Searching crystals that contain aluminium for a target minimum direct gap

The task is to find, among 11 crystals that contain aluminium, one with a minimum direct gap of 2.0 eV, to within 0.1 eV. Each candidate needs its own MS2 calculation in GPAW 26.7.0. The crystal structures were relaxed with r2SCAN before these calculations.

For each candidate you already know the mean atomic mass, as listed here.

```
candidate    structure  mean atomic mass (u)
Al2AsP            P3m1                  40.0
AlGaBN3           P3m1                  24.9
Al2GaN3         P4/nmm                  27.6
AlIn2BN4            Pm                  40.4
Sc2AlIn3N6        Amm2                  45.4
SrTiAl2O6        I-42m                  28.5
Y3AlN4              Cm                  43.7
Al3Ga3As2P4       Pmm2                  47.0
Zr2Al2O7          C2/m                  31.7
ScAlO3          P4/mbm                  24.0
Al3GaIn2P6        P3m1                  47.2
```

Past results for crystals that contain aluminium guide the search. In these crystals a higher mean atomic mass mostly means a smaller minimum direct gap.

1. ScAlO3 comes first, with a minimum direct gap of 2.7 eV.
2. Since the value exceeds the target, SrTiAl2O6 comes next, with a higher mean atomic mass of 28.5 u. It gives 2.0 eV.

That matches the target of 2.0 eV, and the search ends after two runs.